Which of 12 crystals that contain oxygen reaches a density of 5.166 g/cm³, within 0.100 g/cm³? To answer this, the density is calculated with HSE06 in the unnamed plane-wave code, one candidate after another. The search can draw on the mean atomic mass, known for every candidate and set out in the table below.

```
candidate                  mean atomic mass (u)
GdGa3O6 (R3)                               46.2
CaO2 (C2/c)                                24.0
ZrGe2O6 (P-31m)                            36.9
Gd2O3 (R-3c)                               72.5
CaGeO3 (cubic perovskite)                  32.1
NiO (P4_2/mmc)                             37.3
Cu2O (Pn-3m)                               47.7
Sr3CaO4 (Pm-3m)                            45.9
Sr2CuO3 (Immm)                             47.8
CdHgO2 (P4/mmm)                            86.2
Mg2VO3 (Immm)                              24.6
GeO2 (Pbcn)                                34.9
```

Earlier results for crystals that contain oxygen show that those with a higher mean atomic mass mostly have a higher density, and this trend guides the choice of candidates.

1. The first candidate is NiO, and its density is calculated to be 6.398 g/cm³.
2. The result lies above the target, so the next candidate should have a lower mean atomic mass. This is Mg2VO3, whose mean atomic mass is 24.6 u, and it yields 4.297 g/cm³.
3. Drawing a straight line through the two most recent results places the target near a mean atomic mass of 29.9 u, so CaGeO3, the closest of those left at 32.1 u, is calculated next and yields 5.139 g/cm³.

This crystal thus meets the target of 5.166 g/cm³, which concludes the search.